**Target lattice parameter a: candidates from crystals of space group Im-3m that contain rhodium**

Which of these 11 crystals of space group Im-3m that contain rhodium comes to a lattice parameter a of 5.7514 Å within 0.0700 Å? Candidates are taken one at a time, with PET-OMAD-S calculations in UPET 0.3.1. The mean atomic mass of every candidate is already known and is listed below.

```
candidate  mean atomic mass (u)
V3Rh12Sb                     94
Al4Co3Rh                     48
Al4RhIr3                     98
Mg4AuRh3                     75
Sc4Ag3Rh                     76
Sc4AgRh3                     75
VRh12Sb3                    103
Al4Rh3Ir                     76
Al4NiRh3                     59
Al4Ni3Rh                     48
Mg4Au3Rh                     99
```

For crystals of space group Im-3m that contain rhodium, earlier data show a larger lattice parameter a mostly accompanying a higher mean atomic mass. That trend informs which candidate comes next.

1. We begin with Al4Rh3Ir. Its lattice parameter a is calculated as 5.9500 Å.
2. Since that is too high, Mg4AuRh3 is run next for its lower mean atomic mass (75 u). It gives 6.2265 Å.
3. The result for Mg4AuRh3 moved away from the target, against the rule of thumb, so mean atomic mass is not all that counts. The search goes on. As the result is above the target, the next candidate should have a lower mean atomic mass. Al4NiRh3, at 59 u, comes out at 5.8995 Å.
4. Too high. Moving to a lower mean atomic mass, we try Al4Co3Rh (48 u), which gives 5.7332 Å.

This is the crystal we were looking for, so the search stops here.